**Finding the biaxial strain in the (001) plane at which Zn2GaPN4 (I-4) has a desired band gap**

Using VASP 6.6.1 with PBEsol+U, we searched for the biaxial strain in the (001) plane that brought the band gap of Zn2GaPN4 (I-4) to 2.977 eV, within a tolerance of 0.010 eV. Only the settings 0, +1, +2 and +3 % were available for the calculations.

The starting point was 0 %, with a result of 3.089 eV. An extreme setting was used first, and its result was too high. This left settings on one side only. Of these, +1 % was calculated next, with a result of 3.015 eV. Since the last change was in the correct direction but too small, we continued to +3 % and obtained 2.873 eV. A linear estimate based on the last two runs gave about +1.5 %, and the next calculation was made at the nearest setting, +2 %. It gave 2.942 eV. The results for +1 % and +2 %, adjacent among the available settings, enclosed the target of 2.977 eV, but both missed the tolerance. With 2.942 eV, +2 % was the closer of the two. A linear estimate between them located the target near +1.5 %.